# Choosing the biaxial strain in the (001) plane for a wanted volume per atom of ScAlN2 (P4/nmm)

Aim: find the biaxial strain in the (001) plane at which ScAlN2 (P4/nmm) has a volume per atom of 10.00 Å³, within 0.02 Å³, using r2SCAN in GPAW 26.7.0. We can run at 0, +0.8, +1.6 and +2.4 % only.

The search starts at +1.6 %, which gives 10.21 Å³. Stretching a crystal usually gives it more volume. With the current value too high, the next setting is +0.8 %, which yields 10.10 Å³.

A straight line through the last two runs reaches the target at about +0.07 %. The nearest available setting, 0 %, gives 10.00 Å³. The result is within tolerance, which ends the search after three runs.